**Adjustment of the strain normal to the plane of WMo3N4 (P6_3mc) through the biaxial strain in the (0001) plane**

For WMo3N4 (P6_3mc), the biaxial strain in the (0001) plane is sought at which a strain normal to the plane of 0.6 % is obtained, with a tolerance of 0.1 %. All runs were carried out with PBEsol in the unnamed plane-wave code. Runs can be carried out at -2, -1, +1 and +2 % and at no other settings.

Starting at +2 %, the calculation yields −1.3 %. It is known that a crystal that is stretched in a plane usually gets thinner across it. With the value so far too low, +1 % was therefore calculated next, giving −0.6 %. The last two runs define a straight line that meets the target near −0.7 %. The closest setting that can be used is −1 %, which gives 0.6 %. The result therefore agrees with the target of 0.6 % within the tolerance, so no further runs were made. In total, three runs were required.